The question addressed is which of 14 chlorine-doped crystals has a change in volume per atom of 2.84 %, within 0.20 %. The change in volume per atom is calculated one candidate at a time with r2SCAN in the unnamed code. The distance to the site's neighbours of each candidate, as known from earlier calculations, is listed in the following table.

```
candidate  crystal structure                                                                 defect  mean distance to neighbours (Å)
Cu2SiS3               Cmc2_1                                             Cl-doped, cell of 36 atoms                           2.6249
Pb3TeS2                P-3m1                                             Cl-doped, cell of 24 atoms                           3.2253
BaSrTa2O6             P4/mmm                                             Cl-doped, cell of 40 atoms                           2.3365
GaAs                wurtzite                                             Cl-doped, cell of 48 atoms                           2.7072
K6Si2O7               P2_1/c                                             Cl-doped, cell of 30 atoms                           2.3571
BN                  wurtzite                                             Cl-doped, cell of 72 atoms                           1.8522
Ga2Se3                I4_1md                                             Cl-doped, cell of 40 atoms                           2.5596
La5Sn3O               I4/mcm                                             Cl-doped, cell of 36 atoms                           2.7502
SrTiO3                I4/mcm                                             Cl-doped, cell of 40 atoms                           2.3094
SrHBr                 P4/nmm                                             Cl-doped, cell of 48 atoms                           3.2120
Zr2S               CdI2 type                                             Cl-doped, cell of 27 atoms                           2.6510
ZrHfC2                  R-3m                                             Cl-doped, cell of 64 atoms                           2.5235
Ta2O5                   Cmmm                                             Cl-doped, cell of 28 atoms                           2.4720
Se                    P3_121  Cl-doped, −2.25% biaxial strain in the (0001) plane, cell of 27 atoms                           2.5820
```

The selection is guided by a trend seen in earlier results for chlorine-doped crystals: where the distance to the site's neighbours is larger, the change in volume per atom is mostly smaller.

A first calculation was made for Cl-doped GaAs, giving 1.52 %. The value is too low. The search moves to a smaller distance to the site's neighbours. For Cl-doped Ta2O5, with 2.4720 Å, the result is 2.88 %. The result matches the target, 2.84 %, and this crystal is accepted. The search is completed after two runs.